**AlRu (CsCl type): share of Ru replaced by Co required for a specified Grüneisen parameter**

Calculations with PBEsol in VASP are used to find the share of Ru replaced by Co at which AlRu (CsCl type) has a Grüneisen parameter of 1.680, within 0.003. Calculations can be performed at 0, 25, 50, 75 and 100 % only.

The initial run is made at 0 % and gives 1.838.
With the first run at an end of the range and its value too high, only one direction is left to explore. The workflow continues with 50 %: 1.714.
The linear estimate from the last two runs is about 64 %. The run at 75 %, the closest available setting, gives 1.681.
With this result inside the tolerance, the workflow finishes after three runs.